**Looking through crystals of space group P422 for a wanted formation energy**

Aim: among 10 crystals of space group P422, find one with a formation energy of -2.794 eV/atom (tolerance 0.100 eV/atom). Each candidate is calculated in turn with PBE, using VASP. Previously calculated mean nearest-neighbour distance per candidate:

| candidate | mean nearest-neighbour distance (Å) |
|---|---|
| TaSbS8 | 2.245 |
| TaVS8 | 2.258 |
| HfTi2VO8 | 1.926 |
| HfWTe8 | 2.870 |
| HfTi2MoO8 | 1.945 |
| HfWS8 | 2.265 |
| HfWSe8 | 2.594 |
| TaVSe8 | 2.596 |
| Mn2In8CuAg | 2.830 |
| CaAl4PbS8 | 2.388 |

For crystals of space group P422, a larger mean nearest-neighbour distance has mostly gone with a higher formation energy in earlier results. This guides the choice here.

Started with HfWTe8. Its formation energy comes out at -0.237 eV/atom.

Result above target. Next candidate HfTi2MoO8, whose mean nearest-neighbour distance of 1.945 Å is smaller. It gives -2.742 eV/atom.

This crystal meets the target of -2.794 eV/atom. Search ended after two runs.